## Finding a crystal with a chosen band gap among crystals of space group P-3m1

Target: band gap of 5.2 eV ± 0.2 eV among 12 crystals of space group P-3m1. Candidates are calculated one by one with r2SCAN+rVV10 in the unnamed code. Candidates with their known mean atomic mass:

<table>
<tr><th>candidate</th><th>mean atomic mass (u)</th></tr>
<tr><td>In2Se3</td><td>93.3</td></tr>
<tr><td>Ga2O3</td><td>37.5</td></tr>
<tr><td>NiTe2</td><td>104.6</td></tr>
<tr><td>La2O3</td><td>65.2</td></tr>
<tr><td>CuI</td><td>95.2</td></tr>
<tr><td>BaH2</td><td>46.4</td></tr>
<tr><td>TiS2</td><td>37.3</td></tr>
<tr><td>La2PI2</td><td>112.5</td></tr>
<tr><td>MgO2H2</td><td>11.7</td></tr>
<tr><td>W2C</td><td>126.6</td></tr>
<tr><td>WSeS</td><td>98.3</td></tr>
<tr><td>RhTe2</td><td>119.4</td></tr>
</table>

For crystals of space group P-3m1, earlier results link mean atomic mass and band gap: where the mean atomic mass is higher, the band gap is mostly smaller. This sets the order of the search. The search starts at WSeS, which gives a band gap of 1.0 eV. Too low, so a crystal with a lower mean atomic mass is next: MgO2H2 (mean atomic mass 11.7 u). It gives 5.2 eV. That is within the tolerance around the target of 5.2 eV, so this crystal is the answer. The search took two runs.